The question here is which biaxial strain in the (001) plane gives Ga2AsP (P-4m2) an in-plane stress of -2.6 GPa, to within 0.2 GPa. Calculations with PET-OMat-S, run in UPET, are used to answer it. Calculations are available only at the following settings: -2, -1, +1 and +2 %.

Starting at -1 %, the result is -1.2 GPa. The present result is too high, and more stretching needs more tensile stress. This points to -2 % as the next setting. There the value comes out at -2.5 GPa. With this the target of -2.6 GPa is met within the tolerance, and the search is complete.